A hunt through crystals of space group Pm-3m that contain carbon for a given maximum zone-centre phonon frequency without LO shift

We look among 10 crystals of space group Pm-3m that contain carbon for a maximum zone-centre phonon frequency without LO shift of 588 cm⁻¹, within 7 cm⁻¹. The maximum zone-centre phonon frequency without LO shift is computed for a single candidate at a time, using PBE in VASP.

Earlier calculations give the bulk modulus of each candidate. The table lists them.

```
candidate  bulk modulus (GPa)
Sc3AlC                    101
Sc3GaC                    101
LiCo3C                    183
TaNb3C4                   308
Sc3CdC                     92
CdNi3C                    185
ScRu3C                    239
Fe3HgC                    162
Sc3InC                     98
TaMo3C4                   332
```

Earlier results give a useful hint, at least for crystals of space group Pm-3m that contain carbon. The bulk moduli and maximum zone-centre phonon frequencies without LO shift mostly move together. So a candidate with a higher bulk modulus likely has a higher maximum zone-centre phonon frequency without LO shift.

The search begins with ScRu3C. The calculation gives 523 cm⁻¹.

That falls short. Next is TaNb3C4, whose bulk modulus is higher at 308 GPa. The calculation yields 584 cm⁻¹.

So the search has found its crystal. It took two runs.